# Biaxial strain in the (010) plane needed for a given in-plane stress in ZrTi3O8 (Cm)

At what biaxial strain in the (010) plane does the in-plane stress of ZrTi3O8 (Cm) come to −5.49 GPa, within a tolerance of 0.90 GPa? Calculations with PBEsol in VASP are used to find out. Calculations for this entry are available only at -3, -1.5, +1.5 and +3 %.

Starting at +1.5 %, the calculation gives 3.87 GPa. Given that more stretching needs more tensile stress, a result that is too high calls for a move toward −3 %. The run there gives −10.93 GPa. A straight line through the last two runs reaches the target at about −1.3 %. The nearest available setting is −1.5 %, which gives −4.90 GPa. This result lies within the tolerance, and the search ends.